Calculations with PBEsol in VASP are used to find the biaxial strain in the (001) plane at which the mean nearest-neighbour distance of SrLi4N2 (I4_1/amd) comes to 2.043 Å, allowing a deviation of 0.002 Å. It should be understood that results can be obtained solely at -1.5, -1, -0.5 and 0 %.

Starting at 0 %, one obtains 2.056 Å.

The next run uses -1 % and gives 2.047 Å. This setting was chosen because the value so far was too high, and stretching a crystal usually moves its atoms apart.

According to a straight line through the last two points, the target lies at about -1.44 %. Of the available settings, -1.5 % is nearest. It yields 2.038 Å.

Although the target of 2.043 Å is enclosed by the results for -1.5 % and -1 %, two neighbouring settings, both miss the tolerance. The best available setting is therefore -1 %, with 2.047 Å. By linear interpolation, the target would be reached at about -1.22 %.